# Picking out a crystal of wanted elastic constant C44 from crystals that contain yttrium

Target: an elastic constant C44 of 22 GPa, within 4 GPa, from a pool of 13 crystals that contain yttrium. Each run covers one candidate, using LDA in VASP.

Known values of the volume per atom, taken from earlier calculations, are given for all candidates in the table.

```
candidate	structure	volume per atom (Å³)
YSc2InN4	P4/mmm	12.12
YTaO4	I-4m2	14.31
Y4As2S3	P-6m2	24.02
NaYS2	R-3m	21.27
YRh	CsCl type	18.85
YSc2GaN4	P4/mmm	11.47
YScGaN3	P3m1	11.33
YScN2	P4/mmm	12.56
CsYTe2	R-3m	36.62
YAg	CsCl type	22.23
YTaSi2O8	I-4m2	10.78
YPb3	Cu3Au type	26.95
La2YAlO6	R-3	12.55
```

The choice is guided by earlier results for crystals that contain yttrium: where the volume per atom is larger, the elastic constant C44 is mostly lower. The first candidate is YAg, with an elastic constant C44 of 40 GPa. With the result too high, we turn to Y4As2S3, which has a larger volume per atom (24.02 Å³). Result: 31 GPa. A linear estimate based on the last two results gives a volume per atom of about 25.81 Å³. Of the remaining crystals, YPb3 is closest at 26.95 Å³, and its result is 25 GPa. Here the search ends, since this is the crystal that was looked for.